## Finding the number of layers that gives TiPI (P3m1) a target energy above the bulk

Here we search for the number of layers that brings the energy above the bulk of TiPI (P3m1) to 0.685 J/m² within 0.007 J/m², using PBE+D3(BJ) in GPAW. The available settings are 1, 2, 3 and 4 layers, and no others can be used for a run.

Our first calculation is at 4 layers. It gives 0.706 J/m².

With the first run at one end of the range giving too high a value, the search can only continue toward the other end. The next step is 3 layers, which yields 0.689 J/m².

This matches the target of 0.685 J/m² within the tolerance, so the search stops after two runs.